Calculations with PBE, run in VASP 6.6.1, are used to find the biaxial strain in the (0001) plane that brings the electronic permittivity of LiNbO2 (P6_3/mmc) to 8.78, allowing 0.01 either way. Any answer has to come from a short list, since runs are available at -1, -0.5, 0, +0.5 and +1 % and nowhere in between.

At 0 %, the starting point, the result is 8.63. That is too low, and a single run does not show which way to go, so a second is made at -1 %. It gives 8.50. On a straight line through the last two points, the target falls at about +1.15 %. The closest setting we can use is +1 %, and it yields 8.78. That is within the tolerance, so the search stops here.